The target is an electron affinity of 2.9 eV, with a tolerance of 0.1 eV. There are 11 films with (11-20) faces to choose from. We calculate them one at a time, with HSE06 in VASP. The crystal structures were relaxed before these calculations. This was done with another method, PBEsol. For each candidate, the band gap has been calculated before. These values are collected below.

```json
[
  {"candidate": "Al2PN(11-20)", "crystal structure": "R3m", "film": "3.4 Å", "band gap (eV)": 3.6},
  {"candidate": "GeSnTeSe(11-20)", "crystal structure": "R3m", "film": "8.3 Å", "band gap (eV)": 1.0},
  {"candidate": "KLuF4(11-20)", "crystal structure": "R-3m", "film": "3.9 Å", "band gap (eV)": 8.4},
  {"candidate": "AlAs(11-20)", "crystal structure": "wurtzite", "film": "8.0 Å", "band gap (eV)": 2.4},
  {"candidate": "Al2GaP3(11-20)", "crystal structure": "P3m1", "film": "7.7 Å", "band gap (eV)": 2.0},
  {"candidate": "ScInSO(11-20)", "crystal structure": "–", "film": "7 Å, O at the surface", "band gap (eV)": 1.9},
  {"candidate": "Mg3Te2S(11-20)", "crystal structure": "P-3m1", "film": "8.0 Å", "band gap (eV)": 1.9},
  {"candidate": "KCaCO3F(11-20)", "crystal structure": "–", "film": "8 Å, O at the surface", "band gap (eV)": 5.5},
  {"candidate": "Al2AsP(11-20)", "crystal structure": "R3m", "film": "5.9 Å", "band gap (eV)": 0.9},
  {"candidate": "In4BiSbP2(11-20)", "crystal structure": "–", "film": "9 Å, Bi at the surface", "band gap (eV)": 1.5},
  {"candidate": "Al3P2N(11-20)", "crystal structure": "P3m1", "film": "7.2 Å", "band gap (eV)": 2.3}
]
```

We can use earlier results for films with (11-20) faces. In these, a larger band gap usually comes with a smaller electron affinity. So the band gap helps us choose. Our first choice is Mg3Te2S(11-20). For it we obtain 3.5 eV. This result is too high. So we pick a crystal with a larger band gap. We choose Al2PN(11-20), whose band gap is 3.6 eV. It gives 2.9 eV. This crystal is the one we wanted. The search ends after two runs.